Finding the biaxial strain in the (10-10) plane at which Fe2Ni (CdI2 type) reaches a wanted volume per atom

We look for the biaxial strain in the (10-10) plane at which Fe2Ni (CdI2 type) has a volume per atom of 11.18 Å³ (to within 0.01 Å³), using PBEsol in SIESTA. Runs can be performed at -0.75, 0, +0.75 and +1.5 %, but not at any intermediate setting.

At 0 %, the first result is 11.08 Å³.

Given that stretching a crystal usually gives it more volume, we step from a result that is too low to +0.75 %. There we find 11.17 Å³.

The result falls within the tolerance, and no further runs are needed.